The aim is to find the biaxial strain in the (111) plane at which SiGe7 (P-43m) has an in-plane stress of 2.239 GPa, to within 0.300 GPa. I use PBEsol in GPAW. Available settings: -1.6, -0.8, +0.8 and +1.6 %. Calculations at other settings are not possible.

I start at -1.6 % and obtain -2.967 GPa. The value so far is too low. Since more stretching needs more tensile stress, I moved to +0.8 %, which gives 1.344 GPa. A linear estimate from the two latest runs gives about +1.30 %. The closest setting I can use is +1.6 %. It gives 2.441 GPa. This result lies within the tolerance of the target, and I stop after three runs.